The task was to find the biaxial strain in the (001) plane that brought the volume per atom of Si3Ge2Sn (Imm2) to 23.66 Å³, within 0.03 Å³. Calculations were done with PET-OMat-S in UPET 0.3.1. Only the settings -1, -0.5, 0, +0.5 and +1 % were accessible to the calculations.

We started at 0 %, which gave 23.81 Å³. Because stretching a crystal usually gives it more volume, and the value so far was too high, we moved to -1 %. It gave 23.53 Å³.

From a straight line through the last two points, the target lay at about -0.54 %. The run at -0.5 %, the nearest setting, gave 23.67 Å³. This met the target of 23.66 Å³ within the tolerance after three runs in total.